At which strain along [1-100] under uniaxial stress does the transverse strain of Bi2Te2Se (R3m) reach 0.26 %, within 0.06 %? Calculations with PET-OMat-S+D3(BJ) in UPET answer this. Runs can be made at -1.6, -0.8, +0.8 and +1.6 % only.

The search starts at -1.6 %. This gives 0.57 %. So far the value was too high. The search moved to +0.8 % because a crystal that is stretched in one direction usually shrinks across it. This run gave -0.28 %.

The last two runs define a straight line. It meets the target at about -0.72 %. The next run is at -0.8 %, the nearest setting. The result is 0.28 %. The value is within the tolerance of the target, so the search stopped.